This section follows a search for the biaxial strain in the (111) plane that gives Ni3Pt (Cu3Au type) a magnetocrystalline anisotropy per volume of 2.0 MJ/m³, within 0.1 MJ/m³, the magnetocrystalline anisotropy per volume being calculated with WC in GPAW. It should be said that the structures were not relaxed in these calculations but had been relaxed beforehand with PBEsol. It should be kept in mind that the available settings are restricted to -1, 0, +1 and +2 %, and no calculation can be performed between or beyond them.

The search opens with a run at +1 %, which gives 0.9 MJ/m³. This is too low, and since a single run does not show which way to go, a second run is made at -1 %. It gives -0.6 MJ/m³. Taking the last two results as lying on a straight line gives an estimate of about +2.5 % for the target. The closest setting available is +2 %, where the calculation gives 2.0 MJ/m³. This meets the target 2.0 MJ/m³ within the tolerance, which concludes the search after three runs.